Using PBE in CP2K 2026.2, I went through 11 films that contain oxygen one at a time to find one with an ionisation energy of 5.04 eV, allowing 0.20 eV.

Earlier calculations had given the mean nearest-neighbour distance for every candidate, listed below.

\begin{tabular}{lrrr}
\hline
candidate & crystal structure & film & mean nearest-neighbour distance (Å) \\
\hline
ScAlO3(001) & Pnma & 5.0 Å & 1.89 \\
NaLaO2(001) & I4\_1/amd & 11.4 Å & 2.40 \\
YTaO4(010) & P2\_1/c & 7.4 Å & 1.96 \\
CO2(0001) & P3\_121 & 6.1 Å & 1.33 \\
SrO(001) & rock salt & 7.8 Å & 2.56 \\
Al2CO(11-20) & R3m & 9.7 Å & 1.88 \\
HfO2(010) & P2\_1/c & 5.2 Å & 1.96 \\
ZrO2(100) & – & 9 Å, Zr at the surface & 2.07 \\
ZrGeO4(001) & I4\_1/a & 5.3 Å & 1.86 \\
ZrHfO4(010) & Cmmm & 6.9 Å & 2.00 \\
Al3GaO6(100) & – & 12 Å, Ga at the surface & 1.81 \\
\hline
\end{tabular}

Among films that contain oxygen, earlier results showed mean nearest-neighbour distance and ionisation energy mostly moving in opposite directions: a larger mean nearest-neighbour distance usually meant a lower ionisation energy. This guided the choice. I started with Al3GaO6(100), which gave 7.22 eV. Too high, so I moved to a larger mean nearest-neighbour distance and tried ZrO2(100), whose mean nearest-neighbour distance is 2.07 Å. The result was 5.12 eV. The result was within the tolerance, so the search among the crystals ended here after two runs.